**Worked solution: matching the mean nearest-neighbour distance of AlGaB2N4 (Cm) by choice of biaxial strain in the (001) plane**

I want the biaxial strain in the (001) plane at which AlGaB2N4 (Cm) has a mean nearest-neighbour distance of 1.653 Å, to within 0.002 Å. To find it, I run PBEsol calculations in VASP. Only the following settings can be computed: -2.4, -1.2, 0, +1.2 and +2.4 %.

My first calculation is at 0 %, and the result is 1.666 Å. -2.4 % is the next setting I try, because the value is too high and stretching a crystal usually moves its atoms apart. It yields 1.650 Å.

I choose -1.2 %, which lies between -2.4 % and 0 %, because the target lies between their results. This gives 1.658 Å. The target of 1.653 Å lies between the results for -2.4 % and -1.2 %, which are neighbouring settings, but neither result is within the tolerance. The closest is -2.4 %, with 1.650 Å. A straight line between the two results reaches the target at about -1.9 %.

For reference, here are all the runs described above, in the order they were carried out.

| strain (%) | mean nearest-neighbour distance (Å) |
|---|---|
| 0 | 1.666 |
| -2.4 | 1.650 |
| -1.2 | 1.658 |